To find out which pressure gives Zn2GeSnO6 (R3) a band gap of 1.861 eV, within 0.030 eV, we carry out a series of LDA calculations in CP2K 2026.2. The geometries used here come from an earlier relaxation with PBE. Calculations are available only at the following settings: 0, 4, 8, 12 and 16 GPa.

The first run, at 16 GPa, gives 1.962 eV.
Starting at the limit of the range, the first run gave too high a value. The remaining settings all lie on one side of it. Of these, 12 GPa comes next. Its run gives 1.851 eV.
With that, the target is met within the tolerance, and the search ends.
An interpolation between the runs places the exact value of 1.861 eV at roughly 12.36 GPa.